We want the strain along [001] under uniaxial stress that brings the mean nearest-neighbour distance of SiGe2Sn (Pm) to 2.4660 Å, to within 0.0010 Å. Calculations with PET-OMAD-S in UPET are used to find it. In this workflow the setting can take the values -2, -1, 0, +1 and +2 % and nothing in between.

We start at 0 % and obtain 2.4571 Å.

The current value is too low. Since stretching a crystal usually moves its atoms apart, the next setting has to lie on the side that corrects this, which is +2 %. It gives 2.4656 Å.

That is close enough to 2.4660 Å to fall within the tolerance, and the search stops after two runs.